# Searching crystals with the cubic perovskite structure for a target elastic constant C12

Among 10 crystals with the cubic perovskite structure, which reaches an elastic constant C12 of 82.1 GPa to within 4.0 GPa? Calculations with UPET at the PET-OMAD-S level, one crystal at a time, decide it.

Below are the volumes per atom of the candidates, as found in earlier calculations.

| candidate | volume per atom (Å³) |
|---|---|
| CsPbBr3 | 40.51 |
| KTaO3 | 12.66 |
| RbPbI3 | 48.49 |
| CaTiO3 | 11.32 |
| BaTiO3 | 12.56 |
| CsPbCl3 | 35.44 |
| SrTiO3 | 11.77 |
| PbZrO3 | 14.19 |
| CaNbO3 | 12.64 |
| NbPbO3 | 13.23 |

Following earlier results for crystals with the cubic perovskite structure, in which a larger volume per atom mostly came with a lower elastic constant C12, the choice is made accordingly.

For BaTiO3, the first candidate, the result is 108.0 GPa. Above the target, hence PbZrO3 next, whose volume per atom of 14.19 Å³ is larger. Result: 82.4 GPa. The target, 82.1 GPa, is met within tolerance, so the search ends with this crystal after two runs.